## Finding the biaxial strain in the (10-10) plane that gives Ti4W5 (P-3m1) a set density

Find, with PBEsol in the unnamed code, the biaxial strain in the (10-10) plane that gives Ti4W5 (P-3m1) a density of 13.079 g/cm³ within 0.020 g/cm³. Only the settings -2, -1, 0, +1 and +2 % are available for runs.

First, at 0 %, the result is 13.135 g/cm³. The current value is too high. As stretching a crystal usually lowers its density, +1 % is the setting to try next. It gives 13.036 g/cm³. Neither 0 % nor +1 %, adjacent settings whose results straddle 13.079 g/cm³, is within the tolerance. The nearer result is that of +1 %, 13.036 g/cm³, and interpolating between the two gives roughly +0.6 %.